Here the biaxial strain in the (100) plane is varied until the density of Zr2HfTiO8 (P1) comes to 6.813 g/cm³, allowing 0.007 g/cm³ either way. Each run is an LDA calculation in VASP. The set of settings is fixed at -0.5, 0, +0.5 and +1 %, and runs outside that set are not possible.

The first run, at 0 %, gives 6.856 g/cm³. So far the result is too high, and because stretching a crystal usually lowers its density, the search moves to +0.5 %. That run gives 6.811 g/cm³.

That counts as a match for the target, and the search is finished after two runs. For reference, interpolation between the runs puts exactly 6.813 g/cm³ at about +0.478 %.